**Finding the share of C replaced by Ge at which C (diamond) reaches a target mean nearest-neighbour distance**

At which share of C replaced by Ge does the mean nearest-neighbour distance of C (diamond) come to 2.02 Å, within 0.05 Å? This question is answered here with GFN1-xTB calculations in tblite. Only the settings 0, 12.5, 50, 75 and 100 % were available for the runs.

I started with a run at 12.5 %, which gives 1.65 Å. As the value so far is too low and one run gives no direction, a second calculation at 75 % was carried out, with the result 2.23 Å. According to a straight line through the last two points, the target lies at about 52 %. The nearest setting that can be used is 50 %, which gives 2.01 Å. Since this result lies within the tolerance, the search was complete after three runs.